Search among films with (10-10) faces for a given surface energy

Target: a surface energy of 1.4 J/m², within 0.1 J/m², among 9 films with (10-10) faces. Each candidate is calculated separately with SevenNet-l3i5 in SevenNet 0.13.0. Table: mean nearest-neighbour distance of the candidates, from earlier calculations.

\begin{tabular}{lrrr}
\hline
candidate & crystal structure & film & mean nearest-neighbour distance (Å) \\
\hline
CrMo3N4(10-10) & P-3m1 & 4.9 Å & 2.0177 \\
TiSe(10-10) & NiAs type & 5.8 Å & 2.5822 \\
MgTe(10-10) & NiAs type & 7.2 Å & 2.9520 \\
AlInCu2O4(10-10) & P-3m1 & 10.8 Å & 1.8970 \\
TiTaB2(10-10) & R-3m & 3.7 Å & 1.9776 \\
InAs(10-10) & wurtzite & 11.2 Å & 2.6427 \\
Ni2Ge3(10-10) & P-3m1 & 10.5 Å & 2.3878 \\
BaAu5(10-10) & P6/mmm & 8.0 Å & 2.8408 \\
InSb(10-10) & wurtzite & 8.1 Å & 2.8474 \\
\hline
\end{tabular}

For films with (10-10) faces, earlier results indicate that the surface energy is mostly lower when the mean nearest-neighbour distance is larger. This is used to select candidates. The search begins with MgTe(10-10), for which the calculated surface energy is 0.3 J/m². The value is below the target. The next candidate, Ni2Ge3(10-10), has a smaller mean nearest-neighbour distance (2.3878 Å) and gives 0.8 J/m². Since the result falls short of the target, the search turns to TiTaB2(10-10), whose mean nearest-neighbour distance is smaller, at 1.9776 Å. Its result is 2.3 J/m². The result is too high. CrMo3N4(10-10), with a larger mean nearest-neighbour distance of 2.0177 Å, follows and gives 1.1 J/m². The closest result was that of CrMo3N4(10-10), 1.1 J/m². By the computed values and the search rule, the wanted mean nearest-neighbour distance lies between 1.9776 Å and 2.0177 Å. The list of untried candidates contains none in this range, and the search ends here without a match.